A value of the strain along [001] under uniaxial stress is looked for at which the minimum direct gap of SiGeO4 (Cmmm) lies within 0.020 eV of 2.218 eV. The calculations are done in GPAW with RPBE. The crystal structures used here had been relaxed beforehand with a different method, PBE. It should be kept in mind that runs are possible at -1.5, 0, +1.5 and +3 % and at no other settings.

To begin with, a calculation is made at +1.5 %. It gives 2.361 eV. The result is too high, but with only one run it is not known which way the setting should be changed. A second run is therefore made at 0 %, and 2.523 eV is obtained. A straight line through the last two runs reaches the target at about +2.8 %. The nearest setting available is +3 %, where 2.206 eV is obtained. The target is therefore met within the tolerance, and the search ends here after three runs.

The table below summarises the runs described above, listed in the order in which they were performed.

| strain (%) | minimum direct gap (eV) |
|---|---|
| 1.5 | 2.361 |
| 0 | 2.523 |
| 3 | 2.206 |